Comparing crystals of space group R-3m that contain selenium against a target density

This brief searches 10 crystals of space group R-3m that contain selenium for one whose density is 7.63 g/cm³, to within 0.10 g/cm³. Each candidate is calculated in turn with PW91, using SIESTA 5.4.2. The table below lists the mean atomic mass of each candidate, which is already known.

| candidate | mean atomic mass (u) |
|---|---|
| In2SeN | 80.7 |
| Pb2SeS | 131.4 |
| Mg6ZnSe7 | 54.6 |
| NaCrSe2 | 58.2 |
| Sn2SeS | 87.1 |
| Ge2SeS | 64.1 |
| NaBiSe2 | 97.5 |
| Pb4SeS3 | 125.5 |
| TlBiSe2 | 142.8 |
| Hg2SeS | 128.1 |

Earlier results for crystals of space group R-3m that contain selenium show that those with a higher mean atomic mass mostly have a higher density. This guides the choice of candidates. Calculating NaCrSe2 first gives a density of 4.53 g/cm³. This is too low, so a crystal with a higher mean atomic mass is tried next: Pb4SeS3, whose mean atomic mass is 125.5 u. It gives 7.43 g/cm³. A linear estimate based on the last two results points to a mean atomic mass of about 130.1 u, and Pb2SeS, the nearest remaining candidate at 131.4 u, yields 7.54 g/cm³. This crystal meets the target within the tolerance, which ends the search after three runs.